For 9 crystals of space group Pm, the longitudinal speed of sound is not yet known. The crystal that reaches 2.48 km/s, within 0.06 km/s, is located by calculating the candidates successively with PET-MAD-S 1.6 in UPET 0.3.1. Previous calculations have established the volume per atom of all candidates. The values are collected in the table that follows.

| candidate | volume per atom (Å³) |
|---|---|
| Ga2In2SbN3 | 16.4 |
| Ga2In2SbAs3 | 26.9 |
| HfTaC2 | 11.7 |
| ZrHf4TiN4 | 13.6 |
| Sb4Te4SeS | 32.3 |
| ZrTi3Si3Ge | 15.9 |
| TiW3Ge8 | 15.8 |
| Si2Ge4SnPb | 25.7 |
| Ga2In2SbP3 | 24.8 |

The selection is guided by a trend found earlier for crystals of space group Pm: those with a larger volume per atom tend to have a lower longitudinal speed of sound.

Ga2In2SbAs3 is calculated first and gives 4.11 km/s.

Since the value is too high, Sb4Te4SeS is calculated next, its volume per atom (32.3 Å³) being larger. The result is 2.49 km/s.

The search thus ends with this crystal, whose value matches the target of 2.48 km/s within the tolerance.